Which share of Ga replaced by Al yields a maximum zone-centre vibration frequency of 352.8 cm⁻¹ (within 3.0 cm⁻¹) for GaAs (zinc blende)? We answer with PBE calculations in GPAW 26.7.0. The set of possible settings consists of 0, 25, 50, 75 and 100 % and nothing in between.

We begin with 100 %. The result is 376.6 cm⁻¹. The run at the extreme setting returns a value above the target. This leaves settings on one side only, and the next candidate there is 50 %. It yields 358.8 cm⁻¹.

Through the last two results, a straight line hits the target near 33 %. At 25 %, the nearest setting we can use, we get 343.0 cm⁻¹. Between the neighbouring settings 25 % and 50 % the result passes the target 352.8 cm⁻¹, but neither run lands within the tolerance. Of the two, 50 % gives the closer value, 358.8 cm⁻¹. Interpolating linearly, we place the target at roughly 41 %.